We look for a crystal with a band gap of 1.32 eV within 0.20 eV among 14 crystals of two elements. Each candidate gets its own PBE0 calculation in VASP 6.6.1. We take the crystal structures from an earlier relaxation with r2SCAN+D3(BJ).

The table below lists the known mean atomic mass of each candidate.

```
candidate,mean atomic mass (u)
BiSe (P-3m1),143.98
ZrCl4 (P2/c),46.60
InTe (R-3m),121.21
ZrS2 (CdI2 type),51.78
HfCl4 (P2/c),64.06
AlTe (R-3m),77.29
BTe (R-3m),69.20
NbBr4 (C2/m),82.50
P4S5 (P2_1/m),31.58
SnS2 (CdI2 type),60.94
As2S3 (P2_1/c),49.20
P2S3 (P2_1/c),31.63
Bi2S3 (Pnnm),102.83
RuO4 (C2/c),33.01
```

We let earlier results guide the choice: for crystals of two elements, the band gap is mostly smaller where the mean atomic mass is higher. First we compute P2S3 and find a band gap of 3.90 eV. The result exceeds the target. Next comes NbBr4, whose mean atomic mass is higher at 82.50 u, and it yields 2.51 eV. A straight line through the last two results places the target at a mean atomic mass of about 126.05 u. Among the remaining candidates, InTe comes nearest, with 121.21 u, and gives 1.41 eV. With this the target 1.32 eV is reached, and this crystal is our answer. The search uses three runs.